## Target density of LaAlO3 (cubic perovskite): scan over strain along [111] under uniaxial stress

The question was at which strain along [111] under uniaxial stress the density of LaAlO3 (cubic perovskite) would come to 6.69 g/cm³, with a tolerance of 0.01 g/cm³. Calculations with PBEsol in GPAW were used to answer it. Runs were limited to -4.5, -3, -1.5 and 0 %, and the answer was sought among these settings only.

At 0 %, the first calculation gave 6.57 g/cm³.

The next setting followed from physics: stretching a crystal usually lowers its density. As the value was too low, we ran -3 %, which gave 6.69 g/cm³. This met the requirement, and no further runs were made.